Calculations with GLLB-SC in GPAW are used to search 10 crystals of space group R3m. The target is a band gap of 5.4 eV, with a tolerance of 0.2 eV. One candidate is calculated at a time. The crystal structures had been relaxed beforehand with PBE.

The mean atomic mass requires no new calculation. The table shows it for every candidate.

| candidate | mean atomic mass (u) |
|---|---|
| MgCdS2 | 50 |
| KNO3 | 20 |
| AlGaAsP | 51 |
| AlBiO3 | 57 |
| SiGe3 | 61 |
| Ga2AsP | 61 |
| MgCdTe2 | 98 |
| Zr2Rh2BiSb | 120 |
| MgCdSe2 | 74 |
| CdPbTeSe | 132 |

Among crystals of space group R3m, a higher mean atomic mass mostly goes with a smaller band gap. We use this to guide the search.

The search starts with MgCdTe2, which gives 2.2 eV.

Too low. We move to a lower mean atomic mass and select KNO3, with 20 u. There the value is 5.5 eV.

The calculation for KNO3 gives 5.5 eV, which meets the target of 5.4 eV. This required two runs.